This entry determines the thickness of a film with (110) faces at which AlP (zinc blende) attains a minimum direct gap of 1.27 eV, within a tolerance of 0.04 eV. The calculations use PBEsol and were run in Quantum ESPRESSO. Before these calculations, the structures were relaxed with a different method, PBE. Calculations can be performed only at the following settings: 5.8, 9.7, 13.6 and 17.5 Å.

At 13.6 Å, the starting point, the result is 1.35 eV. The value exceeds the target. One run alone does not indicate the direction of change, so a further run follows at 17.5 Å, giving 1.50 eV.

Moving in the opposite direction, the next run is made at 9.7 Å. It gives 1.26 eV. This value lies within the tolerance, so no further runs are needed.